### Which pressure gives LiH (rock salt) the density we want

At what pressure does the density of LiH (rock salt) come to 1.11 g/cm³ (within 0.03 g/cm³)? To find out, we ran LDA calculations in Quantum ESPRESSO. The available settings are 0, 5, 10 and 20 GPa, and no others can be run.

Our first run is at 0 GPa, with a result of 0.88 g/cm³. We know that pressure raises the density. With the current value too low, that points toward 5 GPa, which comes out at 0.98 g/cm³. The last two runs, joined by a straight line, point to about 11.5 GPa. So we take 10 GPa, the closest available setting, which gives 1.06 g/cm³. We are closer but not yet there, so the next run goes further, to 20 GPa. It gives 1.19 g/cm³. So the target of 1.11 g/cm³ is bracketed by two neighbouring settings, 10 GPa and 20 GPa, without either being close enough. The closest result is 1.06 g/cm³, for 10 GPa. A linear estimate between the two puts the crossing at about 13.8 GPa.

Here are all the runs described above, in the order we did them:

```
pressure (GPa)  density (g/cm³)
0                          0.88
5                          0.98
10                         1.06
20                         1.19
```